Finding the pressure at which Si5Ge3 (Cm) reaches a target mean nearest-neighbour distance

Question: at which pressure does the mean nearest-neighbour distance of Si5Ge3 (Cm) reach 2.3733 Å, within 0.0030 Å? Calculations with r2SCAN in VASP answer it. Runs are possible only at 0, 2, 4, 6 and 8 GPa.

The first try uses 6 GPa and yields 2.3287 Å. With the value too low, the search turns to 2 GPa, because pressure usually brings the atoms closer together. The run gives 2.3583 Å. A straight line through the last two runs reaches the target near 0.0 GPa. The nearest available setting is 0 GPa, which gives 2.3753 Å. The result is close enough to the target of 2.3733 Å. The search stops here.